Among 12 crystals that contain selenium, a crystal with a mean nearest-neighbour distance of 2.4572 Å, to within 0.0200 Å, was sought. Candidates were calculated one after another with rev-vdW-DF2, using VASP 6.6.1.

The candidates are listed below together with their mean atomic mass, which was known in advance.

```
candidate           mean atomic mass (u)
PtTeSe (P6_3mc)                   133.88
VMo3Se8 (Imm2)                     80.88
Sn2Te3Se (P-6m2)                  116.53
SiSeS (Pccm)                       46.37
V4Te7Se (P3m1)                     97.99
MgCuSe2 (P4mm)                     61.45
Bi3SbTe2Se2S2 (Cm)                122.60
ZnSnSe2 (P4mm)                     85.51
HfTaSe4 (P2/m)                    112.55
TaMo3Se8 (Pmm2)                    91.71
Ga8Se7S (Pm)                       71.42
SnSb2Te2Se2 (R3m)                 110.77
```

Among crystals that contain selenium, a higher mean atomic mass had been found mostly to go with a larger mean nearest-neighbour distance in earlier results. The search made use of this trend.

The search began with V4Te7Se, which gave a mean nearest-neighbour distance of 2.6683 Å. As the value exceeded the target, the next candidate was Ga8Se7S, whose mean atomic mass was lower at 71.42 u. The result was 2.4505 Å. This crystal satisfied the requirement of 2.4572 Å, and the search closed after two runs.